This section asks which biaxial strain in the (0001) plane gives SiGe (P-3m1) a mean nearest-neighbour distance of 2.4127 Å, within 0.0010 Å, and answers it with PBEsol calculations in Quantum ESPRESSO. Calculations can be done at 0, +1, +2 and +3 % and at no other setting.

A first calculation at +1 % yields 2.4026 Å.

It is known that stretching a crystal usually moves its atoms apart. With the current value too low, the search continues at +2 %, which yields 2.4133 Å.

This is within the tolerance, and the search ends.